The aim is to find the number of layers that gives GaSe (R3m) a minimum direct gap of 1.98 eV, within 0.06 eV. This is worked out with a series of calculations using HSE06@PBE in GPAW. For the geometry, an earlier relaxation with PBE+D3(BJ) was used. Only 1, 2, 3 and 4 layers are available as settings for the runs.

The first run, at 2 layers, gives 2.26 eV. That lies above the target. To see which way to go, a second run is made at 3 layers, and it gives 1.95 eV. This meets the target of 1.98 eV within the tolerance, so no further runs are needed. In all, the search took two runs.